### Crystals of space group P-43m: selection by Young's modulus

For 17 crystals of space group P-43m, the question is which one reaches a Young's modulus of 123.78 GPa within 10.00 GPa. One candidate after another is calculated with LDA, using CP2K. Earlier calculations give the mean nearest-neighbour distance of each candidate, as listed below.

| candidate | mean nearest-neighbour distance (Å) |
|---|---|
| Si7Ge | 2.3399 |
| Ge7C | 2.1959 |
| B4As3N | 1.8184 |
| B4P3N | 1.7707 |
| Sc3AlN4 | 1.9796 |
| Cd3HgS4 | 2.5132 |
| Ga4As3P | 2.3882 |
| Zn4SeS3 | 2.3193 |
| Hg4TeS3 | 2.5735 |
| Si5C3 | 1.9686 |
| Sn5C3 | 2.2847 |
| Ga3InSb4 | 2.6557 |
| Si5Ge3 | 2.3529 |
| Si3Ge5 | 2.3809 |
| GaAl3As4 | 2.4366 |
| Hg4Te3S | 2.6552 |
| Al4As3P | 2.3959 |

For crystals of space group P-43m, earlier results indicate that the Young's modulus is mostly lower where the mean nearest-neighbour distance is larger. This trend guides the choice. First in line is Al4As3P. Its calculated Young's modulus is 111.85 GPa. Because the last result is too low, Si5Ge3 is chosen next for its smaller mean nearest-neighbour distance, 2.3529 Å. It yields 153.48 GPa. This is too high, so a crystal with a larger mean nearest-neighbour distance comes next: Ga4As3P, whose mean nearest-neighbour distance is 2.3882 Å. It gives 120.29 GPa. This crystal is therefore the one sought, and the search ends.